A crystal with a band gap of 2.311 eV, within 0.200 eV, was sought among 9 crystals of space group P6_3/mmc. The band gap was calculated for one candidate after another with HSE06 in VASP 6.6.1. The crystal structures had been relaxed with PBEsol before these calculations were made.

The mean atomic mass is already known for every candidate and is listed below:

| candidate | mean atomic mass (u) |
|---|---|
| LaAlO3 | 43 |
| SrHfO3 | 63 |
| BaAuAs | 136 |
| BaAuP | 122 |
| HgP2 | 88 |
| HgTe | 164 |
| SrBrF | 62 |
| Li2MgSb | 40 |
| BaAuSb | 152 |

Among crystals of space group P6_3/mmc, earlier results indicate that the band gap is mostly smaller where the mean atomic mass is higher. This served as a guide in the search. A value of 5.277 eV was obtained for SrHfO3, the first candidate. The result exceeded the target, and BaAuAs, whose mean atomic mass was 136 u, was chosen for its higher mean atomic mass. It gave 0.000 eV. Too low a result was obtained, and the next candidate, HgP2, was picked for its lower mean atomic mass of 88 u. Its result is 0.255 eV. No crystal meeting the criteria was identified in three runs. A mean atomic mass in the range 63 u to 88 u is indicated by the results and by the rule used for the search, but no candidate that has not yet been tried lies in that range. The best result, 0.255 eV, was obtained for HgP2.